Screening crystals of four elements for a target value of the effective hole mass

From 8 crystals of four elements, a crystal is to be identified whose effective hole mass is 0.5 mₑ, within 0.1 mₑ. The effective hole mass is obtained one candidate at a time from r2SCAN calculations in VASP. The values of minimum direct gap from earlier calculations are collected in the following table.

| candidate | structure | minimum direct gap (eV) |
|---|---|---|
| SiGe2SnO8 | C2/m | 2.69 |
| RbMg4As2P | P4/mmm | 1.77 |
| SiGeSnTe6 | Cc | 0.68 |
| ScAlGaN3 | P3m1 | 2.44 |
| Lu4Cu4Se7S | Imm2 | 1.63 |
| Ge2PbTe2Se | Cm | 0.80 |
| LaTiNO2 | Pmma | 1.14 |
| Li2WSnO6 | R3 | 3.50 |

Among crystals of four elements, a larger minimum direct gap has in earlier results mostly gone with a larger effective hole mass, and the search is guided accordingly.

1. The first candidate is Li2WSnO6, whose effective hole mass comes out as 2.5 mₑ.
2. The result lies above the target. The next choice is therefore Ge2PbTe2Se, whose minimum direct gap of 0.80 eV is smaller. Its result is 0.3 mₑ.
3. A straight line through the last two results puts the target at a minimum direct gap of about 1.05 eV. Of the crystals left, LaTiNO2 comes nearest, with 1.14 eV. It gives 0.5 mₑ.

This lies within the tolerance, and the crystal is accordingly the one sought.